Finding the thickness of a film with (110) faces that gives Ge2N2O (Cmc2_1) a wanted electron affinity

At which thickness of a film with (110) faces does the electron affinity of Ge2N2O (Cmc2_1) reach 4.57 eV, within 0.01 eV? We answer this with vdW-DF-cx calculations in SIESTA 5.4.2. The structures themselves were relaxed with PBEsol, not with the method used for the values. Only the settings 4.9, 9.8, 14.8 and 19.7 Å are available for runs.

A first run at 14.8 Å gives 4.53 eV.

This is below the target, but one point does not give a direction. A second run at 9.8 Å gives 4.57 eV.

This is within the tolerance, so the search stops here.